One candidate at a time, r2SCAN+D3(BJ) calculations in GPAW 26.7.0 give the volume per atom of 10 crystals that contain phosphorus until one reaches 20.13 Å³, within 0.40 Å³.

Candidates with their known mean atomic mass:

```
candidate   structure  mean atomic mass (u)
Al3As2P          Imm2                  43.6
Al2SbP           P3m1                  51.7
Ga3CuP2Te2      P-4m2                  73.7
In4PN3          P-43m                  66.5
GePBr          P6_3mc                  61.2
InB5PN5          P3m1                  22.5
Al3InAs2P2       P3m1                  50.9
AlP         rock salt                  29.0
AlBP2             R3m                  24.9
B2AsP           P-4m2                  31.9
```

In earlier results on crystals that contain phosphorus, mean atomic masses and volumes per atom mostly rise together: a higher mean atomic mass, a larger volume per atom. That guides the choice. InB5PN5 comes first, with a volume per atom of 10.39 Å³. Below target, so Al2SbP is chosen for its higher mean atomic mass of 51.7 u. It yields 24.36 Å³. A straight line through the last two results puts the target at a mean atomic mass of about 42.9 u. Closest among those left is Al3As2P (43.6 u), which gives 21.84 Å³. The last result is above the target, so the search moves to a lower mean atomic mass. B2AsP, with 31.9 u, gives 12.50 Å³. In total, four runs were made. Following the rule that guided the search, the results point to a mean atomic mass between 31.9 u and 43.6 u. No untried candidate has a mean atomic mass there. The closest one was Al3As2P, at 21.84 Å³. This ends the search without a match.